### Volume per atom screening of crystals of three elements against a target value

Which of 8 crystals of three elements has a volume per atom of 24.5 Å³, within 0.9 Å³? To answer this, candidates are calculated one after another using PBE in VASP.

Each candidate's mean atomic mass is known beforehand and is given in the table below.

```
candidate           mean atomic mass (u)
Zr3PdSe4 (P4/mmm)                     87
RbTlS (Immm)                         107
Ti2Al5Ni3 (P4/mmm)                    41
TaSiH4 (Pmmm)                         36
BaMnF2 (P3m1)                         58
SiSn2Se4 (I4/mmm)                     83
LiCoO2 (R-3m)                         24
MgZn3Te4 (P-43m)                      91
```

The choice is guided by earlier results for crystals of three elements, in which a higher mean atomic mass usually accompanies a larger volume per atom.

First to be calculated is BaMnF2, with a volume per atom of 19.1 Å³. The value falls short of the target, so the next candidate should have a higher mean atomic mass. SiSn2Se4, at 83 u, gives 25.1 Å³. This crystal is therefore the one being looked for.